Finding the pressure that gives CoRh (R-3m) the wanted lattice parameter a

Goal: the pressure that brings the lattice parameter a of CoRh (R-3m) to 2.598 Å, within 0.001 Å. Each run is a calculation with PBEsol in Quantum ESPRESSO 7.5. Runs are possible only at the following settings: 0, 1.5, 3 and 4.5 GPa.

Starting at 0 GPa, the calculation gives 2.607 Å. The value so far is too high. Since pressure usually shortens the lattice parameters, the next run moves to 3 GPa, which gives 2.597 Å. The target of 2.598 Å is now met within the tolerance, so the search ends after two runs.